## Searching crystals that contain zirconium for a given formation energy

The task is to find, among 8 crystals that contain zirconium, a crystal with a formation energy of -0.8975 eV/atom within 0.0600 eV/atom. We use PET-OMAD-S in UPET 0.3.1 and treat the candidates one by one.

Previous calculations provide the mean nearest-neighbour distance of all candidates, and the following table summarizes them.

| candidate | structure | mean nearest-neighbour distance (Å) |
|---|---|---|
| ZrHfSe4 | I4_1/a | 2.585 |
| ZrInC2 | P2/m | 2.322 |
| Zr2HfTiN2 | Amm2 | 2.155 |
| Zr5HfN6 | C2/m | 2.255 |
| Zr3TaC4 | Pm-3m | 2.300 |
| SrZrAl2Ge2 | Imm2 | 2.626 |
| Zr3Ti2Si3 | P6_3/mcm | 2.686 |
| Zr2HfTaN4 | P3m1 | 2.222 |

Within crystals that contain zirconium, a crystal with a larger mean nearest-neighbour distance mostly also has a higher formation energy, according to earlier results. The choice of the next candidate rests on this. We begin with Zr2HfTaN4, which gives -1.7764 eV/atom. This result is too low, so we turn to a crystal with a larger mean nearest-neighbour distance: ZrHfSe4, whose mean nearest-neighbour distance is 2.585 Å. It gives -1.0687 eV/atom. The last two results, joined by a straight line, point to a mean nearest-neighbour distance of about 2.673 Å. Of the candidates left, Zr3Ti2Si3 (2.686 Å) comes closest, and its calculation returns -0.9087 eV/atom. This is the crystal the search looks for, and the search ends after three runs.